We want the biaxial strain in the (0001) plane at which BaAl2B2O7 (R32) has a strain normal to the plane of 3.76 %, to within 0.30 %, and we find it with PBEsol calculations in VASP 6.6.1. The choice is limited to the settings that can actually be calculated, namely -3, -1.5, +1.5 and +3 %.

The search opens at -1.5 %, with a result of 1.82 %. With the current value too low, we can use a simple physical fact. A crystal that is stretched in a plane usually gets thinner across it. Following this, the search moves to -3 % and obtains 3.65 %. The run at -3 %, with 3.65 %, meets the target, and the search ends after two runs.